## Searching crystals that contain cobalt for a target density of states near the Fermi level

Which of 12 crystals that contain cobalt has a density of states near the Fermi level of 0.698 states/eV per atom, within 0.030 states/eV per atom? The density of states near the Fermi level is calculated with PBE in FLEUR, one candidate at a time.

The following table lists the candidates and their mean atomic masses, which are already known.

```json
[
  {"candidate": "AlCoCuIr", "structure": "F-43m", "mean atomic mass (u)": 85.42},
  {"candidate": "Co2NiAg", "structure": "Pmm2", "mean atomic mass (u)": 71.11},
  {"candidate": "FeCoNi2", "structure": "I-4m2", "mean atomic mass (u)": 58.04},
  {"candidate": "Al3Co", "structure": "P-3m1", "mean atomic mass (u)": 34.97},
  {"candidate": "CoCuPt", "structure": "I4mm", "mean atomic mass (u)": 105.85},
  {"candidate": "TiTaCo", "structure": "P3m1", "mean atomic mass (u)": 95.92},
  {"candidate": "BaSrCoNiO5", "structure": "Pmmm", "mean atomic mass (u)": 46.95},
  {"candidate": "Co3Mo", "structure": "P6_3/mmc", "mean atomic mass (u)": 68.19},
  {"candidate": "FeCo3", "structure": "Cu3Au type", "mean atomic mass (u)": 58.16},
  {"candidate": "Fe3CoB4", "structure": "Pm", "mean atomic mass (u)": 33.71},
  {"candidate": "CoCu2Ru", "structure": "Heusler", "mean atomic mass (u)": 71.77},
  {"candidate": "CoNi2Ru", "structure": "C2/m", "mean atomic mass (u)": 69.35}
]
```

For crystals that contain cobalt, earlier results indicate that the mean atomic mass and the density of states near the Fermi level tend to rise together: a higher mean atomic mass mostly means a higher density of states near the Fermi level. The choice of candidates follows this.

Co3Mo is calculated first. Its density of states near the Fermi level is 0.819 states/eV per atom. This is too high, so a crystal with a lower mean atomic mass is next: FeCoNi2, whose mean atomic mass is 58.04 u. It gives 1.047 states/eV per atom. The rule of thumb does not hold for FeCoNi2, whose result moved away from the target. Other factors besides the mean atomic mass play a part, and the search goes on. With the value too high, a candidate with a lower mean atomic mass follows. Fe3CoB4, whose mean atomic mass is 33.71 u, gives 0.687 states/eV per atom. This crystal is the one that was looked for, and the search ends after three runs.